The biaxial strain in the (11-20) plane at which Fe3N (P6_322) attains an in-plane stress of -4.03 GPa, within 0.70 GPa, is sought through calculations with PBEsol in VASP. The computed data cover only the settings -2, -1, +1 and +2 %.

The first run, at +1 %, gives 3.58 GPa. With the current value too high, the search moves to -1 %, because more stretching needs more tensile stress. This setting gives -3.83 GPa. This is within the tolerance of the target, and the search ends.